We determine the biaxial strain in the (110) plane at which the minimum direct gap of MgTlH3 (cubic perovskite) reaches 2.75 eV to within 0.01 eV, using PBEsol calculations performed with FLEUR MaX-R8.1. The geometries used here were obtained from an earlier relaxation with PBE. In the present work, only the settings 0, +1, +2 and +3 % were accessible to calculation.

The search starts at 0 % and returns 2.93 eV.

A result that is too high at the outermost setting leaves only one direction open. The subsequent run therefore used +2 %, for which the value was 2.78 eV.

The change was in the correct direction yet insufficient. Continuing to +3 % yields 2.71 eV.

The search concludes without a suitable setting. Between the neighbouring settings +2 % and +3 % the result passes through the target of 2.75 eV, yet neither value is within the tolerance. Of the two, +2 % comes closest, with 2.78 eV, and a linear estimate places the target at roughly +2.4 %.